# MgSiP2 (I-42d): choosing the strain along [001] under uniaxial stress to obtain a given band gap

At what strain along [001] under uniaxial stress does the band gap of MgSiP2 (I-42d) come to 1.15 eV, within a tolerance of 0.01 eV? This is settled by calculations at the PBEsol level in VASP. Calculations are, however, available only at -1.6, -0.8, 0, +0.8 and +1.6 %, so the answer must be drawn from these settings alone.

We begin at -0.8 %, which gives 1.10 eV. This is too low, and a single run does not show in which direction to proceed, so a second run is made at +0.8 %. It gives 1.19 eV. Taking the last two results to lie on a straight line gives an estimate of about +0.09 %, and the run is made at the nearest available setting, 0 %. It gives 1.15 eV. As this is within the tolerance of the target, the search is complete, having required three runs in all.